Below, the biaxial strain in the (0001) plane is varied for Mo2TeSe2S (P3m1) until its volume per atom lies within 0.05 Å³ of 19.85 Å³. The calculations were done in VASP with PBE+D3(BJ). Calculations are available only at the following settings: -1.6, -0.8, 0, +0.8 and +1.6 %.

We start at 0 %, which gives 20.10 Å³. We know that stretching a crystal usually gives it more volume. With the value too high, the next run uses -0.8 % and gives 19.85 Å³. The result lies within the tolerance, and no further runs are needed.